## Search for a prescribed transverse speed of sound among crystals of space group I4_1/a

This search identifies, among 9 crystals of space group I4_1/a, a crystal whose transverse speed of sound equals 2.2 km/s within 0.1 km/s, calculating one candidate at a time (MACE-MPA-0, MACE 0.3.16).

Already known for all candidates is the mean atomic mass, shown below.

| candidate | mean atomic mass (u) |
|---|---|
| SrWS4 | 66.62 |
| CeAsO4 | 46.51 |
| In4Au | 131.25 |
| BaTeO4 | 54.82 |
| ScAsO4 | 30.65 |
| NbO2 | 41.63 |
| K2Si2O5 | 23.82 |
| NbAlO4 | 30.65 |
| Au2PbO4 | 95.02 |

For crystals of space group I4_1/a, earlier results link a higher mean atomic mass mostly to a lower transverse speed of sound. This guides the selection.

The first candidate, SrWS4, gives 1.9 km/s. The result falls short of the target. Next is BaTeO4, with a lower mean atomic mass of 54.82 u, which yields 2.2 km/s. This is the crystal sought, found after two runs.